Finding a crystal with a chosen volume per atom among crystals that contain tellurium

Out of 10 crystals that contain tellurium, I looked for one with a volume per atom of 19.86 Å³, within 0.90 Å³. Each candidate was calculated in turn using PBE in the unnamed code. Below is a table of the candidates with their mean atomic mass, which is already known.

```
candidate           mean atomic mass (u)
TiSn2Te3 (P6/mmm)                    111
Bi2Te2O3 (P6/mmm)                    103
BaTe (R3m)                           132
BiSbTe2S (P-6m2)                     124
HfMoTe6 (Pm)                         130
Ge2TeO3 (P4/mmm)                      53
ScBiTe3 (P4/mmm)                     127
Hf3SnTe8 (P-3m1)                     140
HgTe (zinc blende)                   164
Be4Te (P6/mmm)                        33
```

In earlier results for crystals that contain tellurium, the mean atomic mass and the volume per atom mostly rise together, with a higher mean atomic mass going with a larger volume per atom, and this guided the choice. First, Hf3SnTe8 was calculated, and the result is 35.05 Å³. Since the result is too high, I moved to Ge2TeO3, whose mean atomic mass is lower at 53 u, and this gives 19.53 Å³. The result is within the tolerance of the target, which means this is the crystal being looked for. The search took two runs.